Screening crystals that contain arsenic for a given mean nearest-neighbour distance

This section looks for a mean nearest-neighbour distance of 2.3778 Å, within 0.0200 Å, among 13 crystals that contain arsenic. We compute the mean nearest-neighbour distance of each candidate separately, with LDA in VASP. For all candidates, the mean atomic mass is known in advance. It is given below.

<table>
<tr><th>candidate</th><th>structure</th><th>mean atomic mass (u)</th></tr>
<tr><td>Al6As5P</td><td>P3m1</td><td>47.3</td></tr>
<tr><td>Hf3Ru3BiAsP</td><td>P-6</td><td>128.2</td></tr>
<tr><td>AlGa4In3As8</td><td>R3m</td><td>78.1</td></tr>
<tr><td>GaBSbAs</td><td>P3m1</td><td>69.3</td></tr>
<tr><td>In5Sb2As2P</td><td>R3m</td><td>99.8</td></tr>
<tr><td>Al2Ga2InAs5</td><td>Imm2</td><td>68.3</td></tr>
<tr><td>GaInAsP</td><td>R3m</td><td>72.6</td></tr>
<tr><td>Al2GaSbAs2</td><td>P3m1</td><td>65.9</td></tr>
<tr><td>Hg2AsCl</td><td>R3m</td><td>127.9</td></tr>
<tr><td>AlIn4As2P3</td><td>Cm</td><td>72.9</td></tr>
<tr><td>TaNbAsP</td><td>Imm2</td><td>94.9</td></tr>
<tr><td>SnAs2O7</td><td>P2_1/c</td><td>38.1</td></tr>
<tr><td>AlGa3AsPN2</td><td>Cm</td><td>46.3</td></tr>
</table>

Among crystals that contain arsenic, earlier results link a higher mean atomic mass to a larger mean nearest-neighbour distance in most cases. This guides the search. For Al6As5P, the first candidate, the mean nearest-neighbour distance is 2.4204 Å. Since the result is too high, SnAs2O7 comes next. Its mean atomic mass of 38.1 u is lower. The calculation gives 1.7638 Å. The last two results suggest, on a straight line, a mean atomic mass of about 46.7 u. So AlGa3AsPN2 comes next, with 46.3 u. It gives 2.0695 Å. The search aimed at 2.3778 Å. From the results and the guiding rule, the mean atomic mass of the wanted crystal should fall between 46.3 u and 47.3 u. No untried candidate lies there. The value for Al6As5P, 2.4204 Å, came closest. The search therefore ended without a result.